**Adjustment of the volume per atom of GaCuW2O8 (P2) through the biaxial strain in the (001) plane**

The aim is to identify the biaxial strain in the (001) plane for which the volume per atom of GaCuW2O8 (P2) equals 10.97 Å³ to within 0.04 Å³. This is addressed by calculations with UPET 0.3.1 at the PET-MAD-S 1.6+D3(BJ) level. Runs are possible at -3, -1.5, 0, +1.5 and +3 % only, and no other settings were considered.

The initial run is performed at 0 % and gives 10.61 Å³. Because stretching a crystal usually gives it more volume, and the current value is too low, the search was moved to +3 %. There, 10.99 Å³ was obtained.

The result therefore agrees with the target of 10.97 Å³ within the tolerance, so no further runs were made. In total, two runs were required. Interpolating between the results, a value of exactly 10.97 Å³ corresponds to a setting of approximately +2.84 %.